# A crystal with a prescribed elastic constant C44 from among crystals of space group I4/mcm

Which of 12 crystals of space group I4/mcm reaches an elastic constant C44 of 44.41 GPa, within 3.00 GPa? To answer this, I computed the elastic constant C44 of one candidate at a time with PET-OMAD-S in UPET.

Earlier calculations provide the volume per atom for each of the candidates. These values are collected in the table below.

\begin{tabular}{lr}
\hline
candidate & volume per atom (Å³) \\
\hline
KHF2 & 13.362 \\
TaV4Si3 & 13.447 \\
Ba5Ge3H & 32.075 \\
Zr2Fe & 17.936 \\
NbV4Si3 & 13.404 \\
Cr2B & 9.123 \\
CsInSe2 & 32.185 \\
KAuF4 & 17.240 \\
KBrF4 & 17.777 \\
SrB2C2 & 11.589 \\
Ti2Fe & 14.401 \\
RbInTe2 & 35.218 \\
\hline
\end{tabular}

Within crystals of space group I4/mcm, earlier calculations show that the elastic constant C44 mostly moves against the volume per atom, such that a larger volume per atom means a lower elastic constant C44. The search followed this trend. I began with Ti2Fe and found an elastic constant C44 of 19.02 GPa. With the result too low, I selected Cr2B, which has a smaller volume per atom of 9.123 Å³. It yielded 194.39 GPa. A linear estimate from the last two results places the target near a volume per atom of 13.637 Å³. The nearest remaining candidate is TaV4Si3, with 13.447 Å³, which gave 79.16 GPa. The search did not yield a crystal with the target value of 44.41 GPa. From the trend in my results and the rule I followed, the volume per atom of such a crystal should lie between 13.447 Å³ and 14.401 Å³, but no candidate that I have not yet computed falls there. The closest was Ti2Fe, with 19.02 GPa.